## A target band gap among crystals of space group Pm

Which of 8 crystals of space group Pm has a band gap of 0.224 eV, within 0.010 eV? The band gap is calculated for one candidate at a time with LDA (VWN) in FLEUR. All structures had first been relaxed with rev-vdW-DF2. The properties were then calculated with another method.

For every candidate, the mean atomic mass is already known. It is listed in the table below.

```
candidate	mean atomic mass (u)
Ge7SnSe6S2	72.8
Mo4Te5SeS2	97.1
Ge4SeS3	58.2
Ge4Se3S	69.9
W3MoTeSe2S5	91.1
Ge8Se7S	72.9
Ge4TeSeS2	70.2
Pb4TeSe2S	143.3
```

To decide which candidate to try, we use what is known about crystals of space group Pm. Earlier results show that those with a higher mean atomic mass mostly have a smaller band gap.

Starting with W3MoTeSe2S5, we obtain 0.789 eV.

The value exceeds the target, so a crystal with a higher mean atomic mass comes next. For Pb4TeSe2S, with 143.3 u, the result is 0.221 eV.

The value is within the tolerance. This crystal is therefore the one sought, and the search ends after two runs.